### Finding a crystal with a chosen elastic constant C13 among crystals that contain lead

The question is which of 12 crystals that contain lead has an elastic constant C13 of 52 GPa, within 4 GPa. The elastic constant C13 is calculated with MACE-MPA-0 in MACE, one candidate at a time.

The formation energy of every candidate is available from previous calculations, listed below.

| candidate | structure | formation energy (eV/atom) |
|---|---|---|
| SnPb4Te2Se3 | R3m | -0.480 |
| Ge5Pb2C | P3m1 | 0.537 |
| NaLaPb2O6 | P4/mmm | -1.688 |
| SrGe2PbO6 | P4/mmm | -1.895 |
| PbBiO2 | P6_3/mmc | -0.960 |
| Si3PbC4 | P3m1 | 0.299 |
| SnPb6Se7 | I4/mmm | -0.554 |
| CdPbSeS | R3m | -0.518 |
| SiGe2Pb3 | P3m1 | 0.319 |
| LiScPb2O6 | P-31m | -1.726 |
| MgPbSeC | R3m | 0.496 |
| HgPbS2 | R-3m | -0.239 |

Among crystals that contain lead, a higher formation energy has mostly gone together with a lower elastic constant C13 in earlier results, and we can use that to pick candidates.

The first candidate is LiScPb2O6, and its elastic constant C13 comes out at 67 GPa. Too high. A higher formation energy should help, so NaLaPb2O6 is next, with a formation energy of -1.688 eV/atom, and it gives 76 GPa. With NaLaPb2O6 the value went the wrong way, which shows that the formation energy is not the only factor. To bring the value down, the next candidate needs a higher formation energy. That is SnPb6Se7, with -0.554 eV/atom, which gives 17 GPa. The linear estimate through the last two runs is a formation energy near -1.227 eV/atom. The best match left is PbBiO2, with -0.960 eV/atom, giving 53 GPa. So this crystal is the one, found after four runs.